Calculations with rVV10 in the unnamed plane-wave code are used to answer one question: at which pressure does VSnAs2Cl2 (P2/m) reach a volume per atom of 21.9 Å³, within 0.1 Å³? Not every setting can be computed. The runs are limited to 0, 0.5, 1, 1.5 and 2 GPa.

Our first run is at 1.5 GPa. It yields 22.1 Å³. Here the result is too high. Since pressure lowers the volume per atom, we can tell where to look rather than guess. The next run uses 2 GPa, and it yields 21.9 Å³. We are now within the tolerance, and the search is complete.